## Selection of a crystal by formation energy from crystals that contain zirconium

Which of 16 crystals that contain zirconium has a formation energy of -1.999 eV/atom, within 0.100 eV/atom? The formation energy is calculated with PBE in VASP, one candidate at a time.

Candidates, with their mean atomic mass as already known:

| candidate | mean atomic mass (u) |
|---|---|
| ZrHfTi2Ge4 (Pmm2) | 82.00 |
| ZrTi3Co4 (P4/mmm) | 58.82 |
| ZrHfNbNiSi4 (Pm) | 66.71 |
| ZrHf2Ga6Co2 (Pmmn) | 89.49 |
| SrZr2PbO6 (P4mm) | 57.33 |
| ZrTiCr4 (P-3m1) | 57.85 |
| Zr2N2O (P2_1/m) | 45.29 |
| Zr3WSi5Ge3 (P2) | 67.99 |
| ZrHfHg2Si2 (P-3m1) | 121.18 |
| ZrHfO4 (Pmmn) | 55.62 |
| Zr2HfO6 (Immm) | 50.77 |
| LiZrHfBiO6 (I-4) | 58.16 |
| Zr5Hf3Si8 (Pm) | 76.02 |
| ZrTiVN3 (P3m1) | 38.68 |
| Zr4HfN5 (I4/m) | 61.34 |
| ZrWN (P4/nmm) | 96.36 |

The search is guided by earlier results for crystals that contain zirconium, in which a higher mean atomic mass mostly came with a higher formation energy. The search starts with ZrHfNbNiSi4, which gives -0.562 eV/atom. Since the value is above the target, the search moves to a lower mean atomic mass. Zr2N2O, at 45.29 u, yields -2.065 eV/atom. The search ends with this crystal.